### Searching crystals that contain oxygen for a target volume per atom

Target: volume per atom of 13.201 Å³ ± 0.400 Å³ among 12 crystals that contain oxygen. Candidates are calculated one by one with PBE+D3(BJ) in VASP. The table lists the mean atomic mass, known beforehand, for each candidate.

```
candidate	structure	mean atomic mass (u)
SiO2	I4_1/amd	20
Nb2PbBi2O9	I4/mmm	68
CdPb3O4	P4mm	100
ZnSn3O4	Pmm2	61
AgPH2O2	C2/m	29
VClO	Pmmn	34
ZnSnO2	Imma	54
NbI2O	C2	91
WMoC2O2	Cm	56
BiBrO	P4/nmm	102
CdSnO2	Pm	66
Sr2CoBr2O2	I4/mmm	61
```

Earlier results for crystals that contain oxygen show that those with a higher mean atomic mass mostly have a larger volume per atom. This guides the choice of the next candidate.

Starting with ZnSn3O4: 17.372 Å³. Too high. VClO, whose mean atomic mass is 34 u, is lower in mean atomic mass and gives 16.119 Å³. Above target. Next is SiO2, with a lower mean atomic mass of 20 u: 8.676 Å³. A straight line through the last two results puts the target at a mean atomic mass of about 29 u. Nearest remaining: AgPH2O2 (29 u), which gives 13.219 Å³. This crystal matches the target within the tolerance, which ends the search after four runs.